Target: an effective hole mass of 0.213 mₑ, within 0.040 mₑ. Candidates: 12 crystals of space group Cm. Method: vdW-DF-C09 in SIESTA 5.4.2, one candidate per run.

The minimum direct gap of the candidates, from earlier calculations, is listed below.

| candidate | minimum direct gap (eV) |
|---|---|
| Ga7InAs3P5 | 0.882 |
| Al3B3P2N4 | 1.597 |
| ZrHf2Se3S3 | 0.642 |
| MgZnCd2S4 | 1.719 |
| Ba2SrTi3O9 | 2.247 |
| YGa5N6 | 1.710 |
| Cd4HgSe5 | 0.303 |
| Cd4HgTe5 | 0.467 |
| WMoTe2S2 | 1.227 |
| ScGa5N6 | 2.094 |
| MgZnCd2Te4 | 1.146 |
| Cd4HgS5 | 0.823 |

Earlier results for crystals of space group Cm show that a larger minimum direct gap mostly goes with a larger effective hole mass. This guides the choice. For Cd4HgTe5, the first candidate, the effective hole mass is 0.108 mₑ. Since this is too low, a crystal with a larger minimum direct gap is taken next: Cd4HgS5, with a minimum direct gap of 0.823 eV, which gives 0.234 mₑ. The tolerance is met. The search is complete after two runs.